Using PBEsol in VASP, we look for the share of Au replaced by Pt at which ScAu (CsCl type) reaches a Poisson's ratio of 0.343, allowing 0.001 either way. The available settings are 0, 33.3, 66.7 and 100 %, and no others can be run.

Our first run is at 66.7 %, with a result of 0.365. That is too high, and from one run we cannot tell which way to go, so the second run is at 33.3 %. It gives 0.353.

From a straight line through the last two points, the target should be at roughly 5 %. At 0 %, the nearest setting, we get 0.343. This falls inside the tolerance, so the search is finished.